Target: a minimum direct gap of 3.965 eV ± 0.004 eV for Al2InBN4 (P-42m). Runs with PBE0@PBE in GPAW vary the strain along [001] under uniaxial stress until the target is met. The geometries are those relaxed beforehand with PBEsol. Runs are possible only at -2, -1, 0, +1 and +2 %.

We start at -2 % and get 3.896 eV. The first run sits at an end of the available range, and its value is too low. This leaves settings on one side only. The next run uses -1 % and gives 3.915 eV. The last two runs, joined by a straight line, point to about +1.6 %. The next run, at +2 %, the nearest available setting, gives 3.980 eV. The linear estimate from the last two runs is about +1.3 %. We run at +1 %, the closest available setting, and get 3.963 eV. This lies within the tolerance, so the search ends after four runs.